The task is to identify which of 11 crystals of space group Pm has an effective hole mass within 0.010 mₑ of 0.243 mₑ, calculating the effective hole mass with PW91 in GPAW for one candidate at a time. Lattice parameters and atomic positions were fixed at the values from a PBEsol relaxation. Values of band gap from earlier calculations are available for all candidates and are shown in the following table.

| candidate | band gap (eV) |
|---|---|
| Al4Ga2Sb3As3 | 0.45 |
| Al4Ga2Sb3AsP2 | 0.40 |
| MgCd7Te2Se2S4 | 0.39 |
| Mg4ZnCdAs4 | 0.54 |
| Al4Ga4As5P3 | 1.10 |
| Mg2Cd2TeSeS2 | 0.89 |
| Mg4TeSeS2 | 1.70 |
| Mg7CdTe2Se2S4 | 1.56 |
| MgSn3O4 | 0.96 |
| Al4Ga2Sb3P3 | 0.43 |
| Al4Ga2Sb3As2P | 0.38 |

Within crystals of space group Pm, earlier results link a larger band gap to a larger effective hole mass in most cases. Candidates are chosen with this in mind.

We start with Mg7CdTe2Se2S4: 0.485 mₑ.

The result exceeds the target. Moving to a smaller band gap, we take Al4Ga4As5P3 (1.10 eV), which gives 0.239 mₑ.

This is the crystal the search was looking for.